The aim is to find which of 16 crystals that contain sulfur has a volume per atom of 18.49 Å³, within 0.50 Å³. The volume per atom is calculated for one candidate at a time with PBEsol in VASP 6.6.1.

For every candidate, the mean atomic mass is known beforehand, as shown below.

```
candidate             mean atomic mass (u)
Zn3Se2S (Immm)                       64.36
Ge4Se3S (Imma)                       69.94
Pb5TeSe2S2 (I4mm)                   138.57
Zn7CdTe4Se2S2 (Pm)                   81.41
Cd6Te3Se2S (P31m)                   103.94
Cs4MoS4 (P-43m)                      83.98
GaAgTeS (I2_12_12_1)                 84.31
BaAuSF (P4/nmm)                      96.34
NbS2 (I4_1/amd)                      52.34
CsAu3S2 (P-3m1)                     131.32
Sr2ZrSnS6 (P-3m1)                    57.75
TiCdSb2S6 (R3)                       59.62
TaInSeS (Pmc2_1)                    101.70
GaAgSeS (Pm)                         72.16
ScAuTeS (Pmm2)                      100.40
CdHgSeS (I-4m2)                     106.01
```

Among crystals that contain sulfur, a higher mean atomic mass has mostly come with a larger volume per atom in earlier results. The search used this to decide which candidate to try.

The first calculation, for TiCdSb2S6, gives 22.21 Å³. Because this is too high, we move to a lower mean atomic mass and calculate NbS2, whose mean atomic mass is 52.34 u. This gives 18.43 Å³. The calculation for NbS2 gives 18.43 Å³, which meets the target of 18.49 Å³. In total, two runs were needed.